Finding a crystal with a wanted minimum direct gap among crystals of space group Amm2

Among 12 crystals of space group Amm2, I looked for one with a minimum direct gap of 0.45 eV, within 0.10 eV, calculating the minimum direct gap with TPSS in VASP for one candidate at a time. The crystal structures had been relaxed beforehand with PBEsol.

The known values of mean atomic mass for the candidates are these:

```
candidate  mean atomic mass (u)
K4Ag2BiAs                  82.0
BaZr2PbO6                  62.3
ZrHf2TiO8                  52.0
Ca2ZrTiO6                  31.5
Ag5PS4Cl2                  64.1
MgPbO2                     65.9
TiSnPb2O6                  67.7
Li5PS4Cl2                  22.1
In4AsP3                    78.4
HfTiPb2O6                  73.7
K5PS4Cl2                   35.5
Zn3CdO4                    46.6
```

To choose the next candidate, I relied on earlier results for crystals of space group Amm2: those with a higher mean atomic mass mostly show a smaller minimum direct gap.

For MgPbO2, the first candidate, the result was 1.25 eV. As the value was too high, I moved to In4AsP3, whose mean atomic mass of 78.4 u is higher. It gave 0.48 eV. This is the crystal I was looking for, so the search ends here.